## Finding the biaxial strain in the (001) plane that gives Co2NiSi6 (I4/mmm) a target density

At which biaxial strain in the (001) plane does the density of Co2NiSi6 (I4/mmm) reach 4.999 g/cm³, within 0.010 g/cm³? Calculations with PBEsol in VASP 6.6.1 answer this. Calculations are available only at the following settings: -2.4, -1.2, 0, +1.2 and +2.4 %.

The first run, at -2.4 %, gives 5.153 g/cm³. The value so far is too high. Since stretching a crystal usually lowers its density, the next run moves to 0 %, which gives 5.056 g/cm³.

Drawing a straight line through the last two results puts the target near +1.4 %. At the nearest setting, +1.2 %, the result is 5.006 g/cm³. The result is close enough to the target of 4.999 g/cm³, and the search stops here.